# Selecting from crystals of space group R3m a crystal with a required minimum direct gap

The question in this section is which of 13 crystals of space group R3m has a minimum direct gap of 3.13 eV, to within 0.08 eV. The minimum direct gap was calculated one candidate at a time with r2SCAN in VASP 6.6.1.

The table below lists the mean nearest-neighbour distance of each candidate, taken from earlier calculations.

| candidate | mean nearest-neighbour distance (Å) |
|---|---|
| BaHfN2 | 2.1366 |
| Al7As6P | 2.4367 |
| Cd2SeS | 2.5751 |
| SiC3 | 1.6458 |
| Ga7As6P | 2.4309 |
| Al2Ga5As4P3 | 2.3982 |
| Zn2Cd3Te5 | 2.7343 |
| SrAsH | 1.9467 |
| CdZnS2 | 2.3854 |
| In7As6P | 2.6250 |
| AlInO3 | 1.9353 |
| AlIn4P5 | 2.4932 |
| MgCd3SeS3 | 2.5050 |

In earlier results for crystals of space group R3m, the mean nearest-neighbour distance and the minimum direct gap mostly move in opposite directions, with a larger mean nearest-neighbour distance going with a smaller minimum direct gap, and this guided the choice.

The first candidate is BaHfN2, and its minimum direct gap comes out as 2.59 eV.

The result falls short of the target, so SrAsH was chosen for its smaller mean nearest-neighbour distance (1.9467 Å). It gives 1.99 eV.

SrAsH gives a result further from the target, which goes against the rule of thumb and shows that the mean nearest-neighbour distance is not all that counts. The search continues below. Since the result is too low, I moved to SiC3, whose mean nearest-neighbour distance is smaller at 1.6458 Å, and this gives 3.54 eV.

As this is too high, a crystal with a larger mean nearest-neighbour distance was needed, and AlInO3, at 1.9353 Å, gives 3.14 eV.

As this falls within the tolerance, this crystal is the one sought, and no further crystals were examined.